**Search over strain along [100] under uniaxial stress for a target uniaxial stress in AgAu (P4/mmm)**

We run MACE 0.3.16 with MACE-MPA-0 at several values of the strain along [100] under uniaxial stress until the uniaxial stress of AgAu (P4/mmm) lies within 0.2 GPa of 1.7 GPa. Runs are possible only at -3, -1.5, +1.5 and +3 %, and the search therefore stays within this set.

At +1.5 %, the first calculation yields 1.0 GPa.

The current value is too low. Since more stretching needs more tensile stress, the search moves to +3 %, which gives 1.6 GPa. With 1.6 GPa at +3 %, we reach the target of 1.7 GPa. We stop after two runs.